### Finding a suitable surface energy among films with (11-20) faces

The task is to find which of 14 films with (11-20) faces has a surface energy of 2.199 J/m², within 0.090 J/m². We shall calculate the surface energy with PET-MAD-S 1.6 in UPET 0.3.1, taking one candidate after another. The table below lists the mean nearest-neighbour distance of each candidate, taken from earlier calculations.

```
candidate           crystal structure    film  mean nearest-neighbour distance (Å)
Cd4Te3Se(11-20)                   R3m   9.2 Å                               2.7252
Sr2N(11-20)                      R-3m   7.6 Å                               2.3636
InCuSe2(11-20)                    R3m   4.2 Å                               2.4375
Cd2AsBr(11-20)                   P3m1   9.0 Å                               2.5917
WMoC2(11-20)                    P-6m2   7.2 Å                               2.1086
Sb(11-20)                        R-3m  17.5 Å                               2.8562
TiP(11-20)                   P6_3/mmc   8.6 Å                               2.3934
ZnHgSe2(11-20)                    R3m  10.4 Å                               2.4802
Si3Ge2C(11-20)                   P3m1   7.3 Å                               2.1273
WN(11-20)                     WC type   4.3 Å                               2.0967
AlCoO3(11-20)                     R-3   4.8 Å                               1.8084
Al3Ga2As2P3(11-20)                R3m   7.9 Å                               2.3624
Al2SbAs(11-20)                   P3m1  12.5 Å                               2.4977
Rh(11-20)                         hcp   9.5 Å                               2.6093
```

We can use earlier results for films with (11-20) faces here: those with a larger mean nearest-neighbour distance mostly have a lower surface energy, so this guides the choice. We begin with Sr2N(11-20), which gives a surface energy of 0.561 J/m². The result is below the target, so the next candidate should have a smaller mean nearest-neighbour distance. We choose AlCoO3(11-20), with 1.8084 Å, and get 2.243 J/m². This is within the tolerance, so this crystal is the one we were looking for.